# Finding the biaxial strain in the (100) plane that gives VCrO4 (P-42_1m) a chosen strain normal to the plane

We look for the biaxial strain in the (100) plane at which VCrO4 (P-42_1m) has a strain normal to the plane of 2.0 %, within 0.3 %, using PET-OMat-S in UPET. Only the settings -2.4, -1.2, +1.2 and +2.4 % are available for runs.

At -2.4 %, the first result is 2.8 %. The current result is too high. We know that a crystal that is stretched in a plane usually gets thinner across it, so we move to +1.2 %, and the value there is -1.5 %.

A linear estimate from the last two runs puts the target near -1.7 %. We run at -1.2 %, the closest setting available, and get 1.4 %. The search stops without a setting that hits 2.0 % within the tolerance. The results for the neighbouring settings -2.4 % and -1.2 % bracket the target, and -1.2 % is the closer of the two, at 1.4 %. A linear estimate places the target at roughly -1.7 %.